## Tuning the density of BaSrTi2O6 (P4mm) by biaxial strain in the (001) plane

We ask at which biaxial strain in the (001) plane the density of BaSrTi2O6 (P4mm) reaches 5.605 g/cm³, within 0.007 g/cm³. r2SCAN calculations in the unnamed plane-wave code answer this. Calculations are available only at -1.6, -0.8, 0, +0.8 and +1.6 %.

At 0 %, the result is 5.566 g/cm³.

Because stretching a crystal usually lowers its density, a result that is too low points to −0.8 %. That setting gives 5.601 g/cm³. This value is close enough to 5.605 g/cm³. The search is complete after two runs.